The goal is a minimum optical phonon frequency of 231.0 cm⁻¹ for GaAl3N4 (Pm-3m), within 0.8 cm⁻¹. We look for the pressure that gives it. The runs use PBEsol in VASP 6.6.1. Nothing between the listed points is computed. The available settings are 0, 4, 8 and 16 GPa.

We start at 0 GPa. The result is 226.6 cm⁻¹. At the extreme setting used first, the computed value is too low. The remaining settings lie on a single side, and 4 GPa is taken next. It gives 231.3 cm⁻¹. That is close enough to the target. The search took two runs. Between the runs, interpolation gives about 3.74 GPa for a value of exactly 231.0 cm⁻¹.